Target: a surface energy of 0.40 J/m² ± 0.06 J/m², sought among 12 films with (11-20) faces. Each candidate is a separate LDA calculation in CP2K 2026.2.

The table below lists the mean nearest-neighbour distance of each candidate, taken from earlier calculations.

```
candidate          crystal structure   film  mean nearest-neighbour distance (Å)
Cd2HgTe2Se(11-20)               P3m1  9.0 Å                               2.6756
NiTeSe(11-20)                   P3m1  9.3 Å                               2.3493
ZnHgSe2(11-20)                   R3m  6.2 Å                               2.4381
SnC(11-20)                      R-3m  7.1 Å                               1.7873
Al2PN(11-20)                    P3m1  6.9 Å                               1.9456
NiCu(11-20)                     R-3m  6.2 Å                               2.3656
LaCuO2(11-20)                   R-3m  7.7 Å                               1.9020
Ge2SnTe2Se(11-20)               P3m1  8.4 Å                               2.6989
ZnCdTe2(11-20)                  P3m1  8.8 Å                               2.6229
TiNiSi4(11-20)                  R-3m  7.3 Å                               2.2991
ZnCoAsBr(11-20)                  R3m  3.5 Å                               2.3252
CoSi2(11-20)               CdI2 type  5.6 Å                               2.2043
```

For films with (11-20) faces, earlier results link a larger mean nearest-neighbour distance to a lower surface energy in most cases, so candidates were chosen with this in mind. First candidate: NiTeSe(11-20), 0.87 J/m². With the result too high, the next choice is ZnCdTe2(11-20), which has a larger mean nearest-neighbour distance (2.6229 Å). The calculation gives 0.30 J/m². The value is below the target, so ZnHgSe2(11-20) is chosen for its smaller mean nearest-neighbour distance of 2.4381 Å. Its result is 0.39 J/m². The search ends with this crystal, whose result is within the tolerance.